## Worked example: the pressure at which ScAl3O6 (P-3m1) reaches a given minimum direct gap

For ScAl3O6 (P-3m1) we seek the pressure that brings its minimum direct gap to 4.62 eV, allowing a tolerance of 0.02 eV. The calculations are run with TPSS in VASP. It should be borne in mind that the atomic positions and cell shapes come from a prior relaxation with PBE. The settings at which a run can be made are 0, 4, 8 and 12 GPa, and none besides.

The opening run is made at 0 GPa, and it returns 4.20 eV. With the first run made at a limit of the range and its value too low, settings on only one side are left for consideration. 8 GPa is selected next. The result is 4.50 eV. From a linear estimate, about 11.2 GPa should hit the target. The closest available setting is 12 GPa, and its result is 4.63 eV. We are within the tolerance, so the search is complete.